At which share of S replaced by Se does the mean nearest-neighbour distance of LiGaS2 (I-42d) reach 2.337 Å, within 0.005 Å? Calculations with SevenNet-l3i5+D3(BJ) in SevenNet answer this. Sampling is restricted to 0, 25, 50, 75 and 100 %, with nothing in between.

The search begins at 50 %, with a result of 2.349 Å. One point cannot show which way lowers the value, so a second run is made at 0 %: 2.307 Å. Following a straight line through the last two runs leads to about 36 %. At 25 %, nearest to that, the result is 2.323 Å. No setting meets the tolerance. The neighbouring settings 25 % and 50 % bracket the target of 2.337 Å, but neither result lies close enough. Closest is 50 %, at 2.349 Å. A straight line between the two results reaches the target at about 38 %.